Using MACE-MPA-0 in MACE, we calculate the formation energy of 15 crystals of four elements one after the other until one of them comes within 0.1000 eV/atom of -0.8913 eV/atom. From earlier calculations, the mean nearest-neighbour distance of each candidate is already known. The values are listed below.

```
candidate            mean nearest-neighbour distance (Å)
HfTiPb2O6 (R3m)                                    2.072
TiTaNb4N6 (P3m1)                                   2.211
AlGaAg2Te4 (I-4)                                   2.703
NiAu2PdSi4 (Pm)                                    2.427
Zr4Ti2NbN7 (R-3m)                                  2.226
FeCo3Ni3Ge (P4mm)                                  2.497
Al2CuAgO4 (P-6m2)                                  1.936
GaInAsP (Pm)                                       2.497
HfNbNO3 (P2_1)                                     2.026
LiCr4AlS8 (F-43m)                                  2.343
Al9AgIrRu (P4mm)                                   2.676
MgCd2Se2S (P2_1)                                   2.551
AlGaIn2O4 (P-3m1)                                  2.080
La2Te2BrCl (P2_1/c)                                3.143
ZrHfTi2S8 (Pmm2)                                   2.432
```

Earlier results suggest a useful rule for crystals of four elements: those with a larger mean nearest-neighbour distance mostly have a higher formation energy. The search followed this rule.

We start with FeCo3Ni3Ge, which gives -0.1082 eV/atom. Too high, so we move to a smaller mean nearest-neighbour distance. The candidate Zr4Ti2NbN7 has 2.226 Å and gives -1.6169 eV/atom. The next candidate is chosen with a straight line through the last two results, which meets the target at a mean nearest-neighbour distance of about 2.356 Å. This is closest to LiCr4AlS8 (2.343 Å), which gives -0.8585 eV/atom. This is the crystal we were looking for, so the search ends here.